Matching a target density within a set of crystals that contain antimony

We search 11 crystals that contain antimony for a crystal with a density of 9.78 g/cm³, accepting deviations up to 0.20 g/cm³. Each candidate is calculated separately with PBEsol in VASP. Already available for every candidate is the mean atomic mass, listed in the following table.

| candidate | mean atomic mass (u) |
|---|---|
| GaInSb2 (Pmmn) | 107.02 |
| AlGaIn4Sb6 (Cm) | 107.21 |
| Y2MgGeSb (Pmc2_1) | 79.30 |
| LiAuSb (P-43m) | 108.56 |
| GaFeSb2O6 (R3) | 46.51 |
| GaSbTe2S (R3m) | 95.75 |
| Ga5SbAsP3 (R3m) | 63.82 |
| BSi2Sb (I-42d) | 47.19 |
| AlSb2AsP2 (P3m1) | 67.90 |
| ReMoSbS2 (Pm) | 93.61 |
| Ag3Sb (Pmm2) | 111.34 |

Earlier results for crystals that contain antimony show that those with a higher mean atomic mass mostly also have a higher density, and this guides the choice of the next candidate. The search starts with AlSb2AsP2, whose density is calculated to be 4.04 g/cm³. The result is below the target, so we continue with Ag3Sb, a candidate with a higher mean atomic mass (111.34 u), and obtain 9.81 g/cm³. That agrees with the target of 9.78 g/cm³ closely enough, so this is the crystal in question, and the search stops.